The question was at which pressure the density of ZnSnO2 (Pmm2) would come to 6.18 g/cm³, with a tolerance of 0.05 g/cm³. Calculations with PBE+D3(BJ) in VASP 6.6.1 were used to answer it. Only the settings 0, 2, 4 and 6 GPa were accessible to the calculations.

We started at 0 GPa, which gave 5.45 g/cm³.

The result was too low, and it is known that pressure raises the density. The search therefore moved to 4 GPa, which gave 6.15 g/cm³.

That result was close enough to 6.18 g/cm³, so the search stopped after two runs.